We want the biaxial strain in the (001) plane at which the mean nearest-neighbour distance of CuSn4 (Ccce) reaches 2.7910 Å, within 0.0030 Å, and we find it with CHGNet 0.3.0 calculations in the chgnet package. The runs are limited to -2, -1, 0, +1 and +2 %, and nothing in between.

We start at +2 % and get 2.8027 Å. Right now we are too high. Here the physics helps: stretching a crystal usually moves its atoms apart. That points us to 0 %, which gives 2.7623 Å.

Fitting a straight line to the last two results, we land at roughly +1.4 %. The closest setting is +1 %, and there we get 2.7896 Å. Close enough: the result sits within the tolerance, so the search ends here.